The task: find the biaxial strain in the (0001) plane that gives Zr3HfNb2N6 (P3m1) a volume per atom of 11.63 Å³, within 0.01 Å³. We calculate with PET-OMat-S in UPET 0.3.1. The runs exist for -1, -0.5, 0, +0.5 and +1 %, and for no other settings.

At +1 % the calculation gives 11.79 Å³. Physics points the way here: stretching a crystal usually gives it more volume. With the value too high, we pick +0.5 %. The result is 11.74 Å³. The last two runs give a linear estimate of about −0.60 %. We choose −0.5 %, the closest setting, and find 11.63 Å³. This is close enough. We end the search here.